# Searching among crystals that contain palladium for a wanted maximum atomic spin moment

Which of 13 crystals that contain palladium has a maximum atomic spin moment of 1.00 μB, within 0.08 μB? We calculate the maximum atomic spin moment one candidate at a time with LAK in VASP. Structural relaxation was done beforehand, with PBEsol.

We start from the density of states near the Fermi level of each candidate, known from earlier calculations:

\begin{tabular}{lr}
\hline
candidate & DOS within 0.2 eV of the Fermi level (states/eV per atom) \\
\hline
FeCo2Pd (P-6m2) & 0.5 \\
Co3Ni3Pd (R3) & 0.8 \\
MnFeNi3Pd3 (Pmm2) & 0.4 \\
FePd (P4/mmm) & 0.5 \\
Fe2Pd3Pt3 (P4mm) & 0.5 \\
GdPd (Cmcm) & 0.6 \\
Fe2PdPt (C2/m) & 0.7 \\
Co6NiPd (Pm) & 0.7 \\
Ni2PdPt (Cmmm) & 0.9 \\
CoPd (WC type) & 0.9 \\
CoNiPdPt (Pmmm) & 0.8 \\
FeCoNiPd (Pmmm) & 0.4 \\
MnPdTe2 (P-3m1) & 0.5 \\
\hline
\end{tabular}

For crystals that contain palladium, earlier results show that the maximum atomic spin moment is mostly smaller where the density of states near the Fermi level is higher. We let this guide the search.

Candidate one: GdPd. Result: 6.88 μB. The value is above the target. A higher density of states near the Fermi level is therefore sought, and Ni2PdPt (0.9 states/eV per atom) is calculated next, giving 0.99 μB. This is the crystal we were looking for, so the search ends here.